# Control of in-plane stress in GeTe (R3m) by biaxial strain in the (0001) plane

Using MACE-MPA-0 in MACE, runs at several settings of the biaxial strain in the (0001) plane are made until the in-plane stress of GeTe (R3m) lies within 0.100 GPa of -1.059 GPa. The available settings are limited to -1.6, -0.8, +0.8 and +1.6 %.

The first run, at -0.8 %, gives -0.532 GPa. So far the value is too high. The next setting, -1.6 %, is chosen on the side indicated by the fact that more stretching needs more tensile stress, and it gives -1.044 GPa. The target value -1.059 GPa is reached within the tolerance, which ends the search.